A wanted Young's modulus within a set of crystals that contain hafnium

The task is to find, among 10 crystals that contain hafnium, one whose Young's modulus is 71.6 GPa to within 10.0 GPa. Each candidate is calculated in turn with PET-OMAD-S in UPET 0.3.1.

The table below lists the formation energy of each candidate, taken from earlier calculations.

| candidate | formation energy (eV/atom) |
|---|---|
| Zr2Hf2C3N (I4/mmm) | -1.2750 |
| HfAlAu (half-Heusler) | -0.5352 |
| Hf2NbCN2 (Imm2) | -1.4827 |
| Hf3NbC4 (Pm-3m) | -0.9424 |
| HfMoN2 (C2/m) | -1.0996 |
| Hf4InAg (C2/m) | -0.1519 |
| HfAlPd2 (Heusler) | -0.8325 |
| ZrHfSi2 (Pmn2_1) | -0.9655 |
| Zr3Hf3SiC2N3 (Cm) | -1.2842 |
| ZrHfTi2N4 (Cmmm) | -1.9112 |

For crystals that contain hafnium, earlier results give a useful rule: the formation energy and the Young's modulus mostly move in opposite directions, so a higher formation energy points to a lower Young's modulus. We let this guide the search.

The search starts at Zr2Hf2C3N, and the Young's modulus we obtain is 391.3 GPa. That is too high, so we turn to a crystal with a higher formation energy: Hf4InAg, with -0.1519 eV/atom. It gives 80.6 GPa. So this crystal fits the target within the tolerance, and we stop here.